### Setting the uniaxial stress of Co2SiGe (P2_1) by adjusting the strain along [100] under uniaxial stress

Here the goal is a uniaxial stress of −1.762 GPa for Co2SiGe (P2_1), within 0.400 GPa, and the setting to vary is strain along [100] under uniaxial stress. All runs use r2SCAN in VASP 6.6.1. The available runs are at -1.5, -0.75, +0.75 and +1.5 %, and computing at any other setting was not possible.

Starting at +1.5 %, the result is 3.517 GPa. Given that more stretching needs more tensile stress and that the result is too high, −0.75 % is next. That run returned −2.013 GPa. That is within tolerance of the target, so the search stops here.